A search of crystals that contain tungsten for a specified maximum zone-centre phonon frequency without LO shift

Using LDA in GPAW 26.7.0, the maximum zone-centre phonon frequency without LO shift is calculated for one candidate after another, in order to find which of 11 crystals that contain tungsten reaches 294.94 cm⁻¹ within 10.00 cm⁻¹. Already known for all candidates is the mean atomic mass, listed in the table below.

| candidate | structure | mean atomic mass (u) |
|---|---|---|
| TaRuW2 | F-43m | 162.4 |
| WO3 | ReO3 type | 58.0 |
| WSiGe | I4mm | 94.9 |
| TaW | Fd-3m | 182.4 |
| WMoSe4 | P-6m2 | 99.3 |
| TaNbW2 | F-43m | 160.4 |
| NbW | Fd-3m | 138.4 |
| WS2 | P6_3/mmc | 82.7 |
| W3Si4Ge2 | C2/m | 89.9 |
| WAs | I4_1md | 129.4 |
| NbW | Cmmm | 138.4 |

The choice is guided by earlier results for crystals that contain tungsten: where the mean atomic mass is higher, the maximum zone-centre phonon frequency without LO shift mostly takes a smaller value.

The search begins with NbW (Fd-3m). Its maximum zone-centre phonon frequency without LO shift is calculated to be 256.47 cm⁻¹. The result lies below the target. The next choice is therefore WAs, whose mean atomic mass of 129.4 u is lower. Its result is 283.56 cm⁻¹. Since the value is too low, a candidate with a lower mean atomic mass is chosen, namely WMoSe4 (99.3 u). The calculation gives 355.74 cm⁻¹. Since the required mean atomic mass should lie between 99.3 u and 129.4 u, as the results and the guiding rule indicate, and since no untried candidate has a mean atomic mass in that interval, the search closes without a result. The closest value found was WAs's, 283.56 cm⁻¹.